**Tuning the volume per atom of AuBr (P4_2/ncm) by strain along [100] under uniaxial stress**

The aim was to find the strain along [100] under uniaxial stress at which the volume per atom of AuBr (P4_2/ncm) reached 27.30 Å³, within 0.01 Å³. This was done with PET-MAD-S 1.6+D3(BJ) calculations in UPET. Only the settings -2.25, -1.5, -0.75 and 0 % were available for the runs.

A first run was made at 0 % and gave 27.33 Å³. Because stretching a crystal usually gives it more volume, and the value obtained so far was too high, the appropriate next setting was -0.75 %. It gave 27.30 Å³. Since this fell within the tolerance, the search stopped after two runs.